# Screening crystals of three elements for a given Debye temperature

Calculations with PET-OMat-S in UPET search 10 crystals of three elements for a Debye temperature of 605.8 K, within 20.0 K. One candidate is calculated at a time. Earlier calculations provide the mean nearest-neighbour distance of all candidates. They are collected in the table below.

```
candidate,mean nearest-neighbour distance (Å)
Mg6Te5Se (C2/m),2.881
CaCuBi (half-Heusler),2.903
CaY2Se4 (P2/m),2.871
NbW3Si8 (Immm),2.637
NbAl2Co (I-4m2),2.727
Al3P2N (Cmc2_1),2.081
V3Cr2N5 (C2/m),2.031
CoCuAu2 (C2/m),2.694
IrGeP (Pmn2_1),2.373
YGaAu (P6_3/mmc),2.800
```

Earlier results for crystals of three elements show that those with a larger mean nearest-neighbour distance mostly have a lower Debye temperature. This trend guided the choice of candidates. First, NbW3Si8 is tried. It gives a Debye temperature of 574.1 K. The result is below the target. So the next candidate has a smaller mean nearest-neighbour distance: IrGeP, at 2.373 Å. It gives 411.4 K. For IrGeP, the value went the wrong way. So the mean nearest-neighbour distance alone does not decide the result. The search goes on. To bring the value up I take V3Cr2N5, whose mean nearest-neighbour distance of 2.031 Å is smaller. It yields 689.6 K. By a linear estimate, the target lies at a mean nearest-neighbour distance of about 2.134 Å. The nearest candidate left is Al3P2N (2.081 Å). It gives 615.1 K. This is the crystal that was looked for. No further crystals were checked.